The aim was to find the biaxial strain in the (0001) plane for which the volume per atom of KLaS2 (R-3m) equals 28.65 Å³ to within 0.07 Å³. To this end, PBEsol calculations were run with VASP. Calculations can be performed only at the following settings: 0, +1.5, +3 and +4.5 %.

At 0 %, a value of 28.18 Å³ was obtained in the first run. So far the result is too low. It is known that stretching a crystal usually gives it more volume. Accordingly, +3 % is chosen as the next setting, and 29.13 Å³ is obtained. Drawing a straight line through the last two points yields about +1.5 % for the target. The next run was therefore performed at +1.5 %, giving 28.66 Å³. The target of 28.65 Å³ is thus met within the tolerance, and the search is ended after three runs.